## A search through crystals that contain sulfur for a specific density

To find which of 12 crystals that contain sulfur has a density of 5.133 g/cm³ within 0.100 g/cm³, I calculated the density for one candidate at a time with PBE in VASP 6.6.1. The table below gives the known mean atomic mass of each candidate.

```
candidate,mean atomic mass (u)
VTl2CS (P-6m2),100.8
ZnPb4Se4S (I4mm),124.2
BaSrSO (R3m),68.3
GeSnS2 (Cm),63.9
NaLi4Ag3S4 (P-43m),41.9
ZrZnCu2S4 (I-4),51.5
Sn4TeSeS6 (Cm),72.8
AuSbS2 (C2/m),95.7
Ba2Zr2Se5S (Amm2),88.4
Zn5Sn2SeS6 (R3m),59.7
ZrHfS4 (R-3m),66.3
Cd4SeS3 (P3m1),78.1
```

Looking at earlier results for crystals that contain sulfur, the ones with a higher mean atomic mass mostly show a higher density, so the mean atomic mass serves as a guide in the choice.

Starting with BaSrSO, the result is 4.557 g/cm³.

Too low. A higher mean atomic mass should help, so Sn4TeSeS6 is next, with a mean atomic mass of 72.8 u, and it gives 4.624 g/cm³.

That is too low, so the next candidate should have a higher mean atomic mass: Cd4SeS3, with 78.1 u. It gives 4.804 g/cm³.

The linear estimate through the last two runs is a mean atomic mass near 87.8 u. The best match left is Ba2Zr2Se5S, with 88.4 u, giving 5.119 g/cm³.

So this crystal is the one, found after four runs.